Matching a target density within crystals that contain silicon

I looked for a crystal among 9 crystals that contain silicon whose density is 2.998 g/cm³, allowing 0.200 g/cm³ either way, using WC in Quantum ESPRESSO 7.5 on one candidate at a time.

Each candidate is listed with its mean atomic mass, known beforehand.

| candidate | structure | mean atomic mass (u) |
|---|---|---|
| SiGe4Sn3 | P-43m | 84.34 |
| YAl2Si2 | P-3m1 | 39.81 |
| IrSi2 | fluorite | 82.80 |
| SiGeC4N8 | P-43m | 18.63 |
| SrSi2 | P4_132 | 47.93 |
| VRuSi2 | P4/mmm | 52.05 |
| HfCo2Si2 | I4/mmm | 70.51 |
| SiGe | wurtzite | 50.36 |
| Si5Ge | P3m1 | 35.51 |

The choice is guided by earlier results for crystals that contain silicon, where a higher mean atomic mass has mostly come with a higher density.

The first candidate is YAl2Si2, and its density comes out as 3.342 g/cm³. That is too high, so I take a crystal with a lower mean atomic mass: Si5Ge, with 35.51 u. It gives 2.871 g/cm³. This is the crystal I was looking for.